## Search among crystals that contain aluminium for a target formation energy

Sought is a crystal among 10 crystals that contain aluminium whose formation energy is -2.3244 eV/atom (within 0.0900 eV/atom). Candidates are calculated one after the other with r2SCAN, using the unnamed code.

The mean nearest-neighbour distance of each candidate, known from earlier calculations, is listed in the table below.

| candidate | structure | mean nearest-neighbour distance (Å) |
|---|---|---|
| Al2GaB3P6 | P3m1 | 2.10 |
| Hf3Al2MoN2 | P3m1 | 2.36 |
| NbAlN2 | P3m1 | 1.94 |
| HfAl2W3C2 | P3m1 | 2.30 |
| AlGaBiAs | R3m | 2.54 |
| AlCoCuRu | P4mm | 2.49 |
| Al6Sb2AsP3 | P3m1 | 2.44 |
| ThAl2C | R-3m | 2.12 |
| Al3InO6 | R-3 | 1.89 |
| AlGa2InO6 | R3 | 1.93 |

Among crystals that contain aluminium, a larger mean nearest-neighbour distance has mostly been found together with a higher formation energy in earlier results. The choice of the next candidate was guided by this.

Al2GaB3P6 is calculated first, and its formation energy comes out as -0.2764 eV/atom. Too high a value is found, so the search moves to a smaller mean nearest-neighbour distance. For Al3InO6, with 1.89 Å, -2.8054 eV/atom is obtained. Fitting a straight line to the last two results gives a mean nearest-neighbour distance of about 1.93 Å. So AlGa2InO6 is next, at 1.93 Å. Its result is -2.2829 eV/atom. This crystal matches the target of -2.3244 eV/atom within the tolerance and is taken as the result of the search.